Which uniaxial strain along x gives CdGa2Se4 (I-4) a pressure of 1.06 GPa, within 0.06 GPa? Runs with PBEsol in the unnamed code settle this. We may carry out runs at -3, -2.25, -1.5 and −0.75 % and at no intermediate or additional settings.

Starting at −1.5 %, the calculation gives 0.56 GPa. At present the value is too low. It is known that stretching a crystal lowers the pressure in it, so the search moves to −2.25 %. This gives 0.86 GPa.

A linear estimate from the last two runs puts the target near −2.75 %. We take the closest setting, −3 %, and obtain 1.18 GPa. The search ends without a match. Settings −3 % and −2.25 % sit next to each other and bracket 1.06 GPa, but both miss the tolerance. Of the two, −3 % comes closest with 1.18 GPa. Interpolating linearly gives an estimate of about −2.72 % for the target.

The table below lists every run described above, in the order in which it was carried out.

| strain (%) | pressure (GPa) |
|---|---|
| −1.5 | 0.56 |
| −2.25 | 0.86 |
| −3 | 1.18 |